# Searching crystals of space group C2/m for a target minimum optical phonon frequency

Which of 14 crystals of space group C2/m has a minimum optical phonon frequency of 82.38 cm⁻¹, within 4.00 cm⁻¹? The minimum optical phonon frequency is calculated with MEAM in LAMMPS 22 Jul 2025 for one candidate at a time. The volume per atom of each candidate is known from earlier calculations and is listed below.

| candidate | volume per atom (Å³) |
|---|---|
| Fe4Ni | 11.7 |
| Co7Cu | 11.2 |
| Fe3CoNi8 | 11.2 |
| Ni2Cu3 | 11.4 |
| Co3Ni2 | 11.0 |
| Ni6Pt | 11.6 |
| MnFe2Co | 11.7 |
| MnFeNi2 | 11.6 |
| Ni2Cu5 | 11.5 |
| MnFe2Co2 | 11.5 |
| Fe5Ni | 11.7 |
| Cu6Pt | 12.4 |
| MnFeCo2Ni4 | 11.3 |
| CoCu2 | 11.7 |

Among crystals of space group C2/m, a larger volume per atom has mostly gone with a lower minimum optical phonon frequency in earlier results, and this guides the search.

1. To begin with, Co3Ni2 is calculated and yields 201.12 cm⁻¹.
2. That is too high, so a crystal with a larger volume per atom comes next: Fe4Ni, whose volume per atom is 11.7 Å³. It gives 128.37 cm⁻¹.
3. With the result above the target, Cu6Pt is chosen for its larger volume per atom of 12.4 Å³. It gives 84.68 cm⁻¹.

The crystal thus meets the target within the tolerance, and the search ended.